# Finding a target minimum direct gap within crystals of space group I-4

Task: among 9 crystals of space group I-4, find one with a minimum direct gap of 1.085 eV, within 0.200 eV. The minimum direct gap is calculated one candidate at a time with rSCAN in GPAW. Structures come from an earlier relaxation with r2SCAN.

Each candidate comes with a known mean atomic mass, as follows:

| candidate | mean atomic mass (u) |
|---|---|
| BeSeO4 | 25.33 |
| ZnCuAgSiS4 | 49.14 |
| Cu2ZnSnS4 | 54.93 |
| BeSO4 | 17.51 |
| ZnCuAgGeS4 | 54.71 |
| BeTeO4 | 33.43 |
| Ga2CdSe4 | 81.11 |
| ZnCuAgSnS4 | 60.47 |
| TiZnCuAgS4 | 51.61 |

Among crystals of space group I-4, those with a higher mean atomic mass mostly have a smaller minimum direct gap, according to earlier results. The choice follows that.

The first candidate is ZnCuAgSnS4. Its minimum direct gap comes out as 0.323 eV. The last result is below the target, so the search moves to a lower mean atomic mass. Cu2ZnSnS4, with 54.93 u, gives 0.481 eV. The last two points suggest, on a straight line, a mean atomic mass of about 33.75 u. With 33.43 u, BeTeO4 is the closest remaining choice, giving 3.773 eV. A straight line through the last two results puts the target at a mean atomic mass of about 50.99 u. Closest among those left is TiZnCuAgS4 (51.61 u), which gives 1.136 eV. This is the crystal that was looked for.